Using PBE in VASP, I looked for the share of Sn replaced by Al that brings the lattice parameter c of Sn (I4_1/amd) to 3.2267 Å, to within 0.0030 Å. I should say that runs are possible at 0, 3.12, 6.25 and 12.5 % and at nothing in between.

The first setting tried was 6.25 %, and it gave 3.2057 Å. This is below the target, but a single run doesn't show which way to move. A second run at 12.5 % gave 3.1636 Å. The linear estimate from the two latest runs is about 3.1 %. At 3.12 %, the nearest setting available, the result was 3.2128 Å. Going by a straight line through the last two points, the target should be reached near 0.5 %. The nearest available setting, 0 %, gave 3.2269 Å. That meets the target within the tolerance, so there was no need to go further. In all, the search used four runs.